The aim is to find the pressure at which the lattice parameter a of Al10WMo (P312) equals 4.873 Å to within 0.008 Å. I use r2SCAN calculations carried out with the unnamed plane-wave code. The settings available to me were 0, 4, 8 and 16 GPa, and I have no results in between.

The initial run at 16 GPa gives a value of 4.710 Å. At this point my result was too low. It is known that pressure usually shortens the lattice parameters, so the next setting I chose was 4 GPa, and it yielded 4.823 Å.

A linear estimate from the last two points gives about -1.3 GPa. I therefore run at 0 GPa, the nearest available setting, and get 4.870 Å. This matches the target of 4.873 Å within the tolerance, so I stopped the search after three runs.